Determination of the biaxial strain in the (010) plane at which Ta3NbN4 (Imm2) attains a specified density

The aim is a density of 13.045 g/cm³ (tolerance 0.020 g/cm³) for Ta3NbN4 (Imm2), to be reached by adjusting the biaxial strain in the (010) plane. All runs are carried out with VASP 6.6.1 at the r2SCAN level. Runs are limited to the following settings: -0.5, 0, +0.5 and +1 %.

At 0 %, a value of 13.260 g/cm³ is obtained.

So far the value is too high. It is known that stretching a crystal usually lowers its density, and the search is therefore moved to +1 %, where 13.043 g/cm³ results.

The result agrees with the target, 13.045 g/cm³, to within the tolerance. The search is therefore stopped.